Objective: one of 8 crystals of space group Pm-3m that contain nitrogen with a maximum zone-centre phonon frequency without LO shift of 605 cm⁻¹, to within 10 cm⁻¹. Method: HSE06 in the unnamed plane-wave code, one candidate per run.

Earlier calculations give the mean nearest-neighbour distance of each candidate:

| candidate | mean nearest-neighbour distance (Å) |
|---|---|
| Y3ZnN | 2.5844 |
| HfTi3CN3 | 2.1622 |
| Y3MgN | 2.6422 |
| HfNb3CN3 | 2.2173 |
| Zr3HfCN3 | 2.2917 |
| Y3CuN | 2.5704 |
| HfIn3N4 | 2.3309 |
| Y3CdN | 2.6120 |

For crystals of space group Pm-3m that contain nitrogen, a lower maximum zone-centre phonon frequency without LO shift is mostly found together with a larger mean nearest-neighbour distance, according to earlier results. Candidates are chosen accordingly. The first calculation, for HfIn3N4, yields 490 cm⁻¹. The last value lies below the target. Moving to a smaller mean nearest-neighbour distance, HfTi3CN3 (2.1622 Å) is calculated, and 622 cm⁻¹ is obtained. A linear estimate in mean nearest-neighbour distance gives about 2.1839 Å. The best match left is HfNb3CN3 (2.2173 Å), with 575 cm⁻¹. The search ends without a match. Based on the results so far and the rule guiding the search, the sought crystal should have a mean nearest-neighbour distance between 2.1622 Å and 2.2173 Å, but none of the untried candidates falls in this range. The closest result is that of HfTi3CN3, with 622 cm⁻¹.